An effective electron mass of 0.30 mₑ, within 0.01 mₑ, is sought among 8 crystals that contain oxygen. The effective electron mass of each candidate is obtained separately from a PBEsol+D3 calculation in SIESTA 5.4.2. The geometries are taken from an earlier relaxation carried out with PBEsol.

The following table gives, for each candidate, the minimum direct gap obtained in earlier calculations.

```
candidate         minimum direct gap (eV)
LiH2BrO (Cmcm)                       4.61
SiGe2SnO8 (Immm)                     1.71
LiH2IO (Cmcm)                        3.80
Mg2ZnCdO4 (Pm)                       1.18
ZnSiO3 (Imm2)                        2.65
MgZn5O6 (P31m)                       1.28
Si2CO6 (C222)                        6.08
LiH2ClO (Cmcm)                       5.57
```

The choice is guided by earlier results for crystals that contain oxygen, in which the minimum direct gap and the effective electron mass mostly rise together.

The crystal Si2CO6 comes first, and its effective electron mass turns out to be 0.62 mₑ.

That is too high, so a crystal with a smaller minimum direct gap is chosen next: MgZn5O6, whose minimum direct gap is 1.28 eV. It gives 0.20 mₑ.

Following a straight line through the last two results, the target should lie at a minimum direct gap of about 2.42 eV. The nearest candidate still available is ZnSiO3, with 2.65 eV, and it gives 0.34 mₑ.

By a linear estimate from the last two results, the target corresponds to a minimum direct gap near 2.26 eV. The closest remaining candidate is SiGe2SnO8 (1.71 eV), which yields 0.25 mₑ.

After four runs, the closest result remains that of ZnSiO3, at 0.34 mₑ. The search rule and the values obtained so far indicate that the wanted crystal has a minimum direct gap between 1.71 eV and 2.65 eV, and as no untried candidate lies in that range, the search ends without a match.